For AgTe3 (Im-3m), the question was at which share of Te replaced by Se its volume per atom would equal 20.600 Å³, to within 0.300 Å³. Runs with PET-OMAD-S in UPET were made to answer it. Runs were possible at 0, 33.3, 66.7 and 100 % and at no intermediate or further settings.

A first run was made at 0 % and gave 27.369 Å³. Since the first run was at the limit of the range and gave too high a value, every remaining candidate lay on one side of it. The following run used 66.7 % and returned 22.722 Å³.

Drawing a straight line through the last two results placed the target near 97 %. The closest setting available was 100 %, and it gave 20.401 Å³. Since this fell within the tolerance, the search stopped after three runs.